Problem: which of 12 crystals of space group R3c has a minimum direct gap of 1.2 eV, to within 0.1 eV? We calculate the minimum direct gap with PBEsol in the unnamed plane-wave code, one candidate at a time.

The formation energy of every candidate is already known from previous calculations. The values are collected here:

| candidate | formation energy (eV/atom) |
|---|---|
| GaInC3N6 | −0.0029 |
| InBiC3N6 | 0.1172 |
| AlBiO3 | −2.1639 |
| LiNbS3 | −0.9692 |
| NaNbO3 | −2.5602 |
| MgPbO3 | −1.6646 |
| GaBiS3 | −0.4418 |
| ZrCdO3 | −2.4933 |
| ZnSnO3 | −1.6013 |
| CdTiO3 | −2.3132 |
| ScInO3 | −2.5927 |
| CaTiO3 | −3.2447 |

Among crystals of space group R3c, a higher formation energy has so far mostly gone with a smaller minimum direct gap. This guides the choice of the next candidate.

We start with NaNbO3 and obtain 2.7 eV. The value exceeds the target, so LiNbS3, with a higher formation energy of −0.9692 eV/atom, comes next and gives 0.7 eV. Drawing a straight line through the last two results, we expect the target at a formation energy of roughly −1.3670 eV/atom. We take ZnSnO3 (−1.6013 eV/atom) and obtain 1.2 eV. With 1.2 eV, ZnSnO3 is close enough to 1.2 eV. The search took three runs.